### Crystals of space group Cmmm: screening by maximum zone-centre phonon frequency without LO shift

Which of 10 crystals of space group Cmmm has a maximum zone-centre phonon frequency without LO shift of 994 cm⁻¹, within 5 cm⁻¹? To answer this, the maximum zone-centre phonon frequency without LO shift is computed for each candidate in turn, with rigid-ion Morse in LAMMPS.

The following table gives the known mean atomic mass of every candidate.

```
candidate   mean atomic mass (u)
Si3SnO8                    27.58
GeSn3O8                    46.40
Sr3ZrSn2O9                 49.03
Ti2Sn3O10                  40.79
Zr2Sn3O10                  46.57
Ca3ZrSn2O9                 39.52
Ba3ZrSn2O9                 58.98
SiSn3O8                    42.68
TiGeO4                     30.75
TiSiO4                     23.32
```

Among crystals of space group Cmmm, earlier calculations indicate that those with a higher mean atomic mass generally have a lower maximum zone-centre phonon frequency without LO shift, and the selection was made on this basis.

The search begins with Ba3ZrSn2O9, which gives 856 cm⁻¹. The result lies below the target, so Si3SnO8, whose mean atomic mass is lower at 27.58 u, is calculated next. It yields 996 cm⁻¹. This crystal is therefore the one sought.